# Tuning the band gap of SiO2 (rutile) by biaxial strain in the (110) plane

Calculations with LDA in FLEUR MaX-R8.1 were used to determine the biaxial strain in the (110) plane for which SiO2 (rutile) reaches a band gap of 4.390 eV, within 0.070 eV. The crystal structures had been relaxed beforehand with PBEsol. Calculations are available only at 0, +1.5, +3 and +4.5 %, so the answer is limited to these settings.

The search began at 0 %, where the value is 5.345 eV.

With the first run at an extreme setting giving too high a value, there was only one way to go, and +3 % was run next, giving 4.387 eV.

The result falls within the tolerance, so no further runs are needed. In total the search took two runs.